# Finding the pressure at which CoNiRu2Si8 (P2/m) reaches a target lattice parameter a

The lattice parameter a of CoNiRu2Si8 (P2/m) depends on the pressure. Using PET-OMat-S in UPET, we search for the setting that brings it to 6.6702 Å, within 0.0060 Å. Each run must use one of the following settings: 0, 1.5, 3 and 6 GPa.

A first calculation is made at 0 GPa. The result is 6.6954 Å. It is known that pressure usually shortens the lattice parameters. With the present value too high, the search therefore continues with 3 GPa, and the result is 6.6411 Å. The last two runs suggest, by a linear estimate, a setting of about 1.4 GPa. The closest one available is 1.5 GPa, and it yields 6.6694 Å. With this value the target of 6.6702 Å is met within the tolerance, and the search is finished.